Calculations with MACE-MPA-0 in MACE locate the thickness of a film with (11-20) faces that brings the surface energy of MgPtO2 (R-3m) to 0.843 J/m², within 0.002 J/m². Results are available solely for 4.5, 5.9, 7.4 and 8.9 Å.

At 4.5 Å the result is 0.955 J/m². The next run uses 5.9 Å and gives 0.887 J/m². It lies on the only remaining side, because the first run, at an extreme setting, was too high. A further step, to 7.4 Å, yields 0.847 J/m². Going further in the same direction, the run at 8.9 Å gives 0.842 J/m². The result matches the target of 0.843 J/m² within the tolerance, so the search ends after four runs.

All runs are summarized below in the order in which they were carried out.

```
thickness (Å)  surface energy (J/m²)
4.5                            0.955
5.9                            0.887
7.4                            0.847
8.9                            0.842
```